Here we look for a crystal with a formation energy of −0.3717 eV/atom, within 0.0700 eV/atom, among 11 crystals that contain vanadium. One candidate at a time is calculated with r2SCAN using the unnamed plane-wave code. Since the mean nearest-neighbour distance of each candidate was calculated earlier, we can list it right away:

| candidate | structure | mean nearest-neighbour distance (Å) |
|---|---|---|
| HfTaV2Ge2 | P4mm | 2.61 |
| VSiO2 | R-3m | 1.84 |
| VWSi2Ge2 | Amm2 | 2.60 |
| V2O5 | I4/mmm | 1.77 |
| TaV5CN5 | P3m1 | 2.06 |
| Na2V2S3O3 | R3m | 2.19 |
| V2W3N5 | P-6m2 | 2.13 |
| TaVN2 | P-6 | 1.98 |
| Ta2Nb5VN8 | P3m1 | 1.95 |
| TiVSi2 | Pmmm | 2.55 |
| Ti2NbVO8 | Immm | 1.96 |

For crystals that contain vanadium, earlier results show a common pattern: when the mean nearest-neighbour distance is larger, the formation energy is mostly higher as well. Let's use that to pick candidates. To start, we calculate VWSi2Ge2 and obtain −0.1447 eV/atom. That is too high, so next is a crystal with a smaller mean nearest-neighbour distance: TiVSi2, at 2.55 Å. It gives −0.4203 eV/atom. Here we have found the crystal we wanted, after two runs.